Using VASP with r2SCAN+rVV10, the effective hole mass is calculated for one candidate at a time, to find which of 10 crystals of four elements has a value of 2.9 mₑ, within 0.1 mₑ. For the relaxation of the crystal structures, PBEsol was used, a different method from the one behind these values.

The table below lists the band gap of each candidate, taken from earlier calculations.

```
candidate     structure  band gap (eV)
ScInSi2O7          C2/m           4.23
Ca2Zn2S3O          Pmm2           2.18
YSc3B2N6             Cm           2.40
GaInCdTe4           I-4           1.40
YScAl2N4           Pmm2           1.20
Na3As2PBr2         Fmm2           0.80
Li2La2Ti3O10     I4/mmm           2.52
AuAsP2S7             C2           1.14
HfSiSn2O8          Cmm2           2.66
InGaZnO4            R3m           1.67
```

Previous results for crystals of four elements indicate that the effective hole mass is mostly larger where the band gap is larger. This relation guided the search. The first calculation is for Na3As2PBr2 and gives 0.6 mₑ. Since the result is below the target, a crystal with a larger band gap is chosen next. This is HfSiSn2O8, whose band gap is 2.66 eV, and it gives 1.7 mₑ. This is too low, so the next candidate has a larger band gap: ScInSi2O7, with 4.23 eV. It gives 2.8 mₑ. Since this lies within the tolerance, this crystal is the one being searched for.